Using r2SCAN in GPAW 26.7.0, I calculate the effective hole mass of 11 crystals of two elements one at a time until one gives 0.28 mₑ within 0.04 mₑ.

The table gives the band gap of each candidate, taken from earlier calculations.

```
candidate,band gap (eV)
NaBr (Cmcm),4.485
SiC5 (P3m1),1.677
CO2 (C2/c),7.763
Mg2Si (antifluorite),0.450
CdS (wurtzite),1.606
LiBr (wurtzite),5.593
SiGe5 (Imm2),0.646
AgBr (rock salt),1.254
In2Se3 (P6_1),1.547
IrP2 (P2_1/c),0.735
ZnSe (zinc blende),1.902
```

In earlier results for crystals of two elements, the effective hole mass mostly rises with the band gap, so a larger band gap points to a larger effective hole mass. I picked candidates on that basis.

1. I start with LiBr, whose effective hole mass comes out at 1.16 mₑ.
2. The result is too high. I move to a smaller band gap and try ZnSe (1.902 eV), which gives 0.28 mₑ.

So this crystal is the one I was looking for, found after two runs.